The task is to find which of 13 crystals that contain tin has a maximum zone-centre phonon frequency without LO shift of 226.05 cm⁻¹, within 20.00 cm⁻¹. The maximum zone-centre phonon frequency without LO shift is calculated for one candidate at a time, with PBE in the unnamed code.

For reference, the table lists the volume per atom of each candidate, taken from earlier calculations.

| candidate | structure | volume per atom (Å³) |
|---|---|---|
| Sr2SnPbO6 | P4/mmm | 14.8 |
| La4InSnPb4 | P4/m | 32.5 |
| ZnCdSnO4 | Pmma | 13.3 |
| Ti2Sn3O10 | P4_2/mnm | 11.8 |
| GeSn5N8 | I-4 | 14.7 |
| SnC | R3m | 16.4 |
| CuAu5Sn6 | P-3m1 | 23.1 |
| Si3SnC2 | P3m1 | 16.0 |
| La2NiSnO6 | P2_1/c | 13.3 |
| HfZn2SnO6 | R3 | 11.9 |
| Sn2PbP2 | P-4m2 | 25.5 |
| ZrSnPb2O6 | I4mm | 14.5 |
| KSn2Cl5 | I4/mcm | 29.7 |

Among crystals that contain tin, a larger volume per atom has mostly gone together with a lower maximum zone-centre phonon frequency without LO shift in earlier results. This trend, which we apply only within crystals that contain tin, guides our choice.

1. ZrSnPb2O6 is calculated first, and its maximum zone-centre phonon frequency without LO shift is 751.58 cm⁻¹.
2. That is too high, so the next candidate should have a larger volume per atom: KSn2Cl5, with 29.7 Å³, which gives 246.83 cm⁻¹.
3. On a straight line through the last two points, the target corresponds to a volume per atom of about 30.3 Å³. We therefore take La4InSnPb4, whose volume per atom of 32.5 Å³ is the closest left, and obtain 128.47 cm⁻¹.

After three runs, the search stops without finding the crystal it was meant to find. The rule behind the search and the values obtained so far place the wanted volume per atom between 29.7 Å³ and 32.5 Å³, but no remaining candidate has a volume per atom in that range. Of the crystals computed, KSn2Cl5 came closest, with 246.83 cm⁻¹.